Finding the thickness of a film with (0001) faces that gives Na3Bi (P6_3/mmc) a chosen ionisation energy

We look for the thickness of a film with (0001) faces that brings the ionisation energy of Na3Bi (P6_3/mmc) to 3.138 eV, allowing a tolerance of 0.008 eV. The calculations use HSE06 in VASP. Before these calculations, the structures were relaxed using PBEsol, which is not the method used for the values here. Since calculations could be done at 4.8, 9.6, 14.4 and 19.3 Å only, the question must be answered among these values.

The search opens with a run at 4.8 Å, which gives 2.979 eV.

The first run used a setting at the end of the available range, and its result was too low. Only settings on one side therefore remain, and the next to try is 14.4 Å, which gives 3.101 eV.

That was in the right direction but fell short, so the next run is at 19.3 Å, further along, which gives 3.138 eV.

Since this is within the tolerance of the target value, the search is complete after three runs.